Among 13 films with (101) faces, one is sought whose ionisation energy equals 4.987 eV, to within 0.200 eV. Candidates are calculated one after another with HSE06, using VASP. Structural relaxation preceded these calculations and was performed with PBEsol. Previous calculations have established the band gap of each candidate, and these values are summarized in the table.

```
candidate        crystal structure                     film  band gap (eV)
InTe(101)                   I4/mcm                    8.1 Å           0.62
TiO2(101)                 I4_1/amd                   14.0 Å           3.91
TeO2(101)                 P4_32_12                    8.1 Å           3.47
Li3Mg4CuN4(101)                  –  12 Å, Cu at the surface           2.26
SnF2(101)                 P4_12_12                    8.6 Å           4.39
KInTe2(101)                 I4/mcm                   11.1 Å           1.97
GeO2(101)                        –    7 Å, O at the surface           4.11
Ge3Se2O4(101)                    –   7 Å, Se at the surface           1.44
Li3Mg4AgN4(101)                  –  12 Å, Ag at the surface           1.00
KLi3Mg4N4(101)                   –   12 Å, K at the surface           0.43
Ge3S2O4(101)                     –    7 Å, S at the surface           2.07
LiMgN(101)                       –  12 Å, Li at the surface           2.12
NiS(101)                  P4_2/mmc                    8.5 Å           1.46
```

Prior results for films with (101) faces suggest that the ionisation energy is mostly higher where the band gap is larger, and the search makes use of this relation.

1. The first calculation concerns LiMgN(101) and yields an ionisation energy of 3.865 eV.
2. Because this value is below the target, the next calculation concerns TeO2(101), whose band gap is larger, at 3.47 eV. It returns 6.821 eV.
3. According to a straight line through the two most recent results, the target corresponds to a band gap of about 2.63 eV. The candidate closest to this value is Li3Mg4CuN4(101), with 2.26 eV, and it produces 4.233 eV.

Taken together with the guiding rule, the results place the band gap of the desired crystal between 2.26 eV and 3.47 eV, in keeping with the target of 4.987 eV. No candidate yet to be examined has a band gap in this range, and the search therefore concluded without a result. Of the crystals computed, Li3Mg4CuN4(101) came closest, with 4.233 eV.